This search determines which of 12 crystals that contain bismuth reaches a minimum direct gap of 2.891 eV within 0.100 eV. The minimum direct gap is obtained with PBE0 in VASP 6.6.1, for one candidate per run. Atomic positions and cell parameters were taken from a preceding r2SCAN relaxation.

Candidates and their known mean atomic mass:

<table>
<tr><th>candidate</th><th>mean atomic mass (u)</th></tr>
<tr><td>Ti2Bi2O7 (Fd-3m)</td><td>57</td></tr>
<tr><td>CuBiO2 (Pma2)</td><td>76</td></tr>
<tr><td>BiVO4 (I4_1/amd)</td><td>54</td></tr>
<tr><td>KMgBi (P4/nmm)</td><td>91</td></tr>
<tr><td>La2Al3BiO9 (P-3m1)</td><td>47</td></tr>
<tr><td>Sn2Bi2O7 (Fd-3m)</td><td>70</td></tr>
<tr><td>CuBiO2 (Immm)</td><td>76</td></tr>
<tr><td>RbMgBi (P4/nmm)</td><td>106</td></tr>
<tr><td>Li7BiO6 (R3)</td><td>25</td></tr>
<tr><td>CuBiO2 (P2_1/m)</td><td>76</td></tr>
<tr><td>Ca2TaBiO6 (P2_1/c)</td><td>57</td></tr>
<tr><td>SrBi2O6 (P-31m)</td><td>67</td></tr>
</table>

For crystals that contain bismuth, earlier results indicate that mean atomic mass and minimum direct gap mostly move in opposite directions: a higher mean atomic mass goes with a smaller minimum direct gap. This relation is used to select candidates. The first candidate is RbMgBi. Its minimum direct gap is 1.567 eV. To raise the result, KMgBi is chosen, whose mean atomic mass is lower (91 u). Its value is 1.633 eV. The value is too low. Sn2Bi2O7, with its lower mean atomic mass of 70 u, is calculated next and yields 4.931 eV. Above target. Selecting a higher mean atomic mass: CuBiO2 (Pma2), mean atomic mass 76 u, result 2.846 eV. The value lies within the tolerance around the target of 2.891 eV, so this crystal is the one sought.